A target lattice parameter c of 5.32 Å, with a tolerance of 0.03 Å, is set for SrBi2O6 (P-31m). The required pressure is located by calculations with MACE-MPA-0 in MACE. Calculations can be carried out at 0, 3, 6, 9 and 12 GPa and at no other settings.

At 0 GPa, a value of 5.53 Å is obtained in the first run. The value obtained so far is too high. Since pressure usually shortens the lattice parameters, 6 GPa was run next, and 5.17 Å was obtained.

A linear estimate from the last two runs places the target at about 3.5 GPa. The run is made at 3 GPa, the nearest available setting, and gives 5.33 Å. The tolerance is met, and the search is concluded after three runs.